We search for the biaxial strain in the (001) plane that brings the density of GaP (zinc blende) to 4.05 g/cm³, within 0.01 g/cm³, using PBE+D3 calculations in Quantum ESPRESSO. Calculations are available only at -0.75, 0, +0.75 and +1.5 %.

The first run, at +1.5 %, gives 4.01 g/cm³.

The result so far is too low. The search continues on the side indicated by the fact that stretching a crystal usually lowers its density, with 0 % giving 4.08 g/cm³.

A linear estimate from the last two runs gives about +0.64 %. The closest setting available is +0.75 %, which yields 4.05 g/cm³.

With 4.05 g/cm³ at +0.75 %, the search ends after three runs.